For Al3Cu2Ag (Fmm2), I searched for the biaxial strain in the (001) plane that gives a mean nearest-neighbour distance of 2.495 Å within 0.001 Å, using calculations with r2SCAN in VASP. Only -0.8, 0, +0.8 and +1.6 % could be used as settings in my runs.

My first run, at +0.8 %, gave 2.511 Å. Because stretching a crystal usually moves its atoms apart, and my value was too high, I tried -0.8 % next and obtained 2.495 Å. Since this lies within the tolerance, I took it as the final result and stopped.